Calculations with LDA, performed in Quantum ESPRESSO, are used to locate the strain along [001] under uniaxial stress at which BaYFeCuO5 (P4mm) has a maximum atomic spin moment of 3.03 μB, within 0.01 μB. Calculations are available only at the following settings: -1.5, 0, +1.5 and +3 %.

A first calculation at 0 % yields 2.97 μB.

The value falls short of the target. Since one point alone gives no direction, a further run follows at +3 %, yielding 3.03 μB.

With this result inside the tolerance, the search is complete after two runs.